Target: a refractive index of 1.962, within 0.050, among 15 crystals of three elements. Method: r2SCAN+D3(BJ) in the unnamed plane-wave code, one candidate per run.

Before the search starts, the band gap of the candidates is already available from earlier calculations. The values are collected here.

| candidate | band gap (eV) |
|---|---|
| MgTiO3 (cubic perovskite) | 2.52 |
| LuNbO4 (I4_1/a) | 4.22 |
| HfGeO4 (P6_3mc) | 5.20 |
| NaNbO3 (R-3) | 4.59 |
| AlBiO3 (R3c) | 3.43 |
| BaTiF6 (R-3m) | 5.05 |
| CaSnO3 (R-3) | 3.85 |
| BaCu2O2 (I4_1/amd) | 1.59 |
| LiNbO3 (R-3) | 4.42 |
| ZrGeO4 (I4_1/amd) | 5.16 |
| MgSnO3 (Cmcm) | 2.90 |
| AlAgSe2 (P3m1) | 1.53 |
| AlCuTe2 (I-42d) | 1.75 |
| YAl3O6 (R3) | 5.94 |
| CdCN2 (R-3m) | 2.83 |

Among crystals of three elements, a larger band gap has mostly gone together with a lower refractive index in earlier results. The search uses this as a guide.

BaCu2O2 is calculated first, and its refractive index is 2.366.

The value is too high, so the search turns to a larger band gap: MgSnO3, at 2.90 eV, gives 1.946.

The result matches the target of 1.962 within the tolerance, and this crystal is the one sought. The search ends after two runs.